For Ti2NbGe6 (C222), the biaxial strain in the (010) plane is sought at which the density comes to 7.36 g/cm³ within 0.02 g/cm³. The runs use r2SCAN in VASP. Calculations are available only at the following settings: -3, -2, -1 and 0 %.

At 0 %, the first run yields 7.25 g/cm³. Because stretching a crystal usually lowers its density and the value so far is too low, -1 % is the setting to try next. It gives 7.36 g/cm³. With this value inside the tolerance, the search is complete after two runs.